# Screening of crystals that contain platinum for a target density

Among 8 crystals that contain platinum, a crystal with a density of 10.7 g/cm³, within 0.3 g/cm³, is sought. Candidates are calculated one after the other with LDA in Quantum ESPRESSO.

For all candidates, the mean atomic mass is known in advance. The values are given in the following table.

\begin{tabular}{lr}
\hline
candidate & mean atomic mass (u) \\
\hline
AuPt (P4/nmm) & 196.0 \\
Fe2Co2Pt (I4mm) & 84.9 \\
PtO2 (CdI2 type) & 75.7 \\
Cu3PtAs2 (P-4m2) & 89.3 \\
MnNiPdPt (Pmmm) & 103.8 \\
AlCuPt2 (P4/mmm) & 120.2 \\
YPt3 (Cu3Au type) & 168.5 \\
Fe7Pt (Im-3m) & 73.2 \\
\hline
\end{tabular}

The selection is guided by a trend seen in earlier results for crystals that contain platinum: where the mean atomic mass is higher, the density is mostly higher as well.

A first calculation was made for AuPt, giving 20.9 g/cm³. That is too high, so the next candidate should have a lower mean atomic mass: Fe7Pt, with a mean atomic mass of 73.2 u. It gives 10.6 g/cm³. The target of 10.7 g/cm³ is met by this crystal, so the search is ended here.